Which of 14 crystals of space group Pm that contain nitrogen has a lattice parameter b of 3.32 Å, within 0.02 Å? We calculate the lattice parameter b one candidate at a time with PET-OMat-S+D3(BJ) in UPET 0.3.1.

Known values of mean atomic mass for all candidates:

| candidate | mean atomic mass (u) |
|---|---|
| Al7GaP4N4 | 27.4 |
| AlIn3AsN3 | 61.0 |
| Hf5GeN8 | 76.9 |
| HfSi2N4 | 41.5 |
| Si3GeSn2N8 | 36.2 |
| ZrHfSi2Ge2N8 | 41.7 |
| V3Al3N8 | 24.7 |
| SiGeSn2C2N8 | 33.9 |
| HfSi2Ge3N8 | 40.3 |
| Ta3Al3N8 | 52.6 |
| Ge3Sn3N8 | 49.0 |
| YAlGa2N4 | 38.9 |
| Y3Al3In2N8 | 43.1 |
| Si2Ge3SnN8 | 36.1 |

Guiding the search is a trend seen earlier in crystals of space group Pm that contain nitrogen, whose members with a higher mean atomic mass mostly show a larger lattice parameter b.

First up is ZrHfSi2Ge2N8: 3.13 Å. Too low. Moving to a higher mean atomic mass, we try Ta3Al3N8 (52.6 u) and get 3.33 Å. That matches the target of 3.32 Å, and the search among crystals stops here.